Which of 9 crystals that contain lead has a minimum direct gap of 2.954 eV, within 0.050 eV? We calculate the minimum direct gap with r2SCAN+D3(BJ) in VASP 6.6.1, one candidate at a time. Previous calculations supply the formation energy for all candidates, which the table shows.

```
candidate          structure  formation energy (eV/atom)
SnPbBr6                 P312                       −1.05
ZrPbBr6                 P312                       −1.61
SrPbH4                P4/nmm                       −0.20
SnPbS4                  P3m1                       −0.36
CsPbI3      cubic perovskite                       −1.38
Cd5PbSe3S3              P3m1                       −0.70
SnPbAs2                  R3m                       −0.01
CdPbTe2                  R3m                       −0.28
Si3PbC4                 Pmm2                        0.17
```

Earlier results for crystals that contain lead show that those with a higher formation energy mostly have a smaller minimum direct gap. We use this to guide the choice. The first candidate is SnPbBr6. It gives 2.122 eV. The value is too low. Next comes ZrPbBr6, whose formation energy of −1.61 eV/atom is lower, and it gives 2.951 eV. This crystal meets the requirement, and we end the search.